Finding a wanted Debye temperature among crystals that contain vanadium

Among 11 crystals that contain vanadium, I searched for one with a Debye temperature of 617 K, within 10 K. The calculations used MACE-MPA-0 in MACE 0.3.16, one candidate per run. From earlier calculations we have the volume per atom for each candidate:

```
candidate                 volume per atom (Å³)
Hf2V2WC5 (R-3m)                          10.59
HfTi2V2N5 (R3m)                           9.72
Ta2VC3 (P-3m1)                           10.50
VMo2N3 (Cmc2_1)                           9.65
V6NiCu (Pm-3)                            12.79
HfVO4 (Pmc2_1)                           18.89
V4CN3 (Cmmm)                              8.70
TaVMo (P3m1)                             15.86
LuV2BiO8 (I-4)                           12.45
HfV2Si3C6 (P31m)                         11.59
RbVF3 (cubic perovskite)                 15.56
```

The choice was guided by earlier results for crystals that contain vanadium. In those, a larger volume per atom mostly came with a lower Debye temperature.

1. The first candidate is V4CN3. Its Debye temperature comes out as 666 K.
2. The result is above the target. I moved to a crystal with a larger volume per atom, VMo2N3 with 9.65 Å³. It comes out at 683 K.
3. VMo2N3 took the result further from the target. That shows the volume per atom is only a rough guide. Since the result was above the target, I moved to HfV2Si3C6, with a larger volume per atom of 11.59 Å³, and got 576 K.
4. The linear estimate from the last two results points to a volume per atom near 10.85 Å³. The closest remaining candidate is Hf2V2WC5, with 10.59 Å³. Its result is 605 K.
5. A straight line through the last two points suggests a volume per atom of about 10.18 Å³. So I took Ta2VC3, at 10.50 Å³, the closest remaining match. That gives 619 K.

This is the one. The search among the crystals stops here.